The task was to find a crystal with a density of states near the Fermi level of 0.17 states/eV per atom, within 0.03 states/eV per atom, among 10 crystals of three elements. Calculations used PBEsol in SIESTA, one crystal after another. Each candidate had a volume per atom from previous calculations. These values are listed below.

```
candidate              volume per atom (Å³)
Ti2AlCu (P4/mmm)                       14.7
SiGe3Sn4 (Pm)                          28.6
CuRh2Sn (Heusler)                      14.6
CaRh2Si2 (I4/mmm)                      16.4
CoNi3Si4 (Pm)                          11.7
MgAuSb (half-Heusler)                  23.0
AgAuO2 (Cmcm)                          14.5
ScAuSn (P6_3/mmc)                      20.3
BeGeSb2 (R3m)                          25.1
HfTaO4 (R-3m)                          10.4
```

Among crystals of three elements, a larger volume per atom had mostly gone with a lower density of states near the Fermi level in earlier results. We used this to choose.

The first candidate was HfTaO4. Its density of states near the Fermi level came out as 0.86 states/eV per atom.

The result was above the target. We chose MgAuSb, whose volume per atom was larger at 23.0 Å³. It gave 0.17 states/eV per atom.

That was within the tolerance, so this crystal was the one sought. No more crystals were tried.